The aim is a crystal among 10 crystals that contain zirconium whose shear modulus is 88.38 GPa, within 5.00 GPa. The shear modulus is obtained with PET-OMat-S in UPET 0.3.1 for one candidate after another. Earlier calculations give the formation energy for every candidate, as listed below.

| candidate | structure | formation energy (eV/atom) |
|---|---|---|
| ZrHf2C2N | C2/m | -1.32 |
| ZrWSe8 | P422 | -0.49 |
| BaZrInSi2 | Cmmm | -0.29 |
| Zr2InCdNi | Cmmm | -0.31 |
| Zr2FeCu3 | R-3m | -0.09 |
| ZrTi2MoC4 | C2/m | -0.66 |
| ZrFePd | Imma | -0.36 |
| ZrTi2N3 | Cmmm | -1.73 |
| ZrSe | NiAs type | -1.30 |
| ZrTiNbN3 | P3m1 | -1.49 |

Earlier results for crystals that contain zirconium show that those with a higher formation energy mostly have a lower shear modulus. This trend guided the choice of candidates.

The first candidate is ZrTi2N3, with a shear modulus of 137.98 GPa. The result exceeds the target. ZrSe, whose formation energy is higher at -1.30 eV/atom, follows and gives 85.77 GPa. This crystal meets the target of 88.38 GPa, so the search stops here.